The question addressed here is what biaxial strain in the (001) plane gives W3Mo5 (C2) a density of 13.98 g/cm³, within 0.04 g/cm³. It is answered by a sequence of PBEsol calculations in Quantum ESPRESSO. Calculations are available only at the following settings: -2.4, -1.2, 0, +1.2 and +2.4 %.

The search begins at 0 %, where the result is 13.86 g/cm³.
So far the result is too low. It is known that stretching a crystal usually lowers its density. The search therefore moves to -2.4 %, which yields 14.23 g/cm³.
The straight line defined by the last two runs meets the target at approximately -0.8 %. The next run is therefore made at -1.2 %, the nearest available setting, giving 14.05 g/cm³.
The target of 13.98 g/cm³ is not reached within the tolerance at any available setting. It falls between the values obtained at -1.2 % and 0 %, which are neighbours in the list of settings. The setting -1.2 % gives the nearest value, 14.05 g/cm³, and linear interpolation suggests about -0.8 % for the target.